The aim is to find the share of Te replaced by Se at which Li2AlGaTe4 (Pc) has a longitudinal speed of sound of 3.50 km/s, to within 0.03 km/s. I use PET-OMat-S in UPET 0.3.1. Available settings: 37.5, 50, 75 and 100 %. Calculations at other settings are not possible.

The first run, at 100 %, gives 4.06 km/s. My first run used the setting at one end of the range, and its result came out too high. That leaves only settings on one side, so I ran 75 % next, which gives 3.81 km/s.

The value moved the right way but stopped short, so I try 37.5 %, further along. It gives 3.50 km/s. The value is close enough to 3.50 km/s, so I end the search after three runs.

I summarise all of these runs in the following table, in the order made.

```
share replaced (%)  longitudinal speed of sound (km/s)
100                                               4.06
75                                                3.81
37.5                                              3.50
```